# The volume per atom of Al2GaInP4 (Cm) as a function of the biaxial strain in the (001) plane

To determine the biaxial strain in the (001) plane at which Al2GaInP4 (Cm) attains a volume per atom of 20.9 Å³, within 0.1 Å³, a series of PET-OMat-S calculations was carried out in UPET. Calculations are available only at -4.5, -3, -1.5 and 0 %, so the search is confined to these settings.

The value obtained at 0 %, the starting point, is 22.1 Å³. It is known that stretching a crystal usually gives it more volume. As the result so far was too high, the search continued with −3 %, yielding 21.3 Å³.

According to a linear estimate from the last two runs, the target lies near −4.5 %. At −4.5 %, the nearest setting available, the calculation yields 20.9 Å³. This is close enough to the target of 20.9 Å³, and the search ended after three runs.